The task was to identify which of 14 films that contain scandium has an ionisation energy of 3.448 eV within 0.100 eV. The ionisation energy was computed successively for individual candidates with HSE06 in VASP. Prior to these calculations, the geometries were relaxed with r2SCAN. For each candidate, the band gap is already available from earlier calculations and is given in the table below.

\begin{tabular}{lrrr}
\hline
candidate & crystal structure & film & band gap (eV) \\
\hline
Sc2GeTe4(100) & I-4m2 & 8.7 Å & 1.17 \\
ScNiSb(110) & half-Heusler & 12.8 Å & 0.47 \\
MgSc2GeO6(010) & P2\_1/c & 5.3 Å & 4.87 \\
ScN(110) & zinc blende & 10.3 Å & 2.40 \\
Cs2ScCoBr6(10-10) & P-3m1 & 13.1 Å & 2.12 \\
Sc5GaN6(010) & C2/m & 4.7 Å & 0.45 \\
YSc4N5(100) & I4/m & 7.2 Å & 1.70 \\
ScGaN2(11-20) & P3m1 & 10.1 Å & 2.93 \\
Sc2Ge2Te4Se(010) & Cm & 8.6 Å & 1.60 \\
ScNbO4(001) & P2/c & 10.1 Å & 4.58 \\
ScInN2(110) & P4/mmm & 4.6 Å & 0.68 \\
ScAlN2(110) & P4/mmm & 10.7 Å & 2.51 \\
YScN2(100) & P4/nmm & 6.7 Å & 1.81 \\
Sc3AlInN5(010) & Imm2 & 4.5 Å & 2.32 \\
\hline
\end{tabular}

The choice of candidates was guided by earlier results for films that contain scandium, in which a larger band gap mostly goes with a higher ionisation energy.

The first candidate, Sc2GeTe4(100), gives an ionisation energy of 5.024 eV. As the result exceeds the target, we turned to a crystal with a smaller band gap, namely ScNiSb(110) (0.47 eV), which yields 3.950 eV. The value lies above the target. The next candidate, Sc5GaN6(010), has a smaller band gap of 0.45 eV and gives 3.409 eV. As this value matches the target within the tolerance, the search ends with this crystal, after three runs in total.